Here the target is a maximum atomic spin moment of 1.661 μB, within 0.100 μB. There are 13 crystals that contain germanium to choose from. We work through them one at a time with LDA in CP2K 2026.2. The geometries come from an earlier relaxation with PBEsol. We start from known values. Earlier calculations give the density of states near the Fermi level listed here for each candidate.

```
candidate,DOS within 0.2 eV of the Fermi level (states/eV per atom)
CrAl2FeGe2 (P-4m2),1.440
CaMn2Ge2 (I4/mmm),0.548
Co3Ge2 (P-6m2),1.036
ZrFe2Ge2 (I4/mmm),1.057
MnGe (P2_13),0.485
Fe2SiGe (P2_1),0.799
Co4GeSn (P-6m2),1.318
MgMnGe2N4 (Cm),0.149
Cu2SiGeO6 (R3),0.595
Co3Ge2S2 (R-3m),0.635
MgMnGe (P4/nmm),0.525
VGe3 (Pm-3n),0.560
MnNi2Ge (Heusler),0.636
```

Earlier results for crystals that contain germanium show a pattern. Those with a higher density of states near the Fermi level mostly have a smaller maximum atomic spin moment. This guides our choice.

1. The first candidate is MnGe. Its maximum atomic spin moment comes out at 2.218 μB.
2. A higher density of states near the Fermi level should bring the value down. So we try Co3Ge2S2, at 0.635 states/eV per atom. The result is 0.150 μB.
3. The last two results, joined by a straight line, point to a density of states near the Fermi level of roughly 0.525 states/eV per atom. Next: MgMnGe (0.525 states/eV per atom), result 2.346 μB.
4. A straight line through the last two results puts the target at a density of states near the Fermi level of about 0.559 states/eV per atom. Of the candidates left, VGe3 comes nearest, at 0.560 states/eV per atom, and it gave 1.704 μB.

That is the crystal we wanted. It took four runs.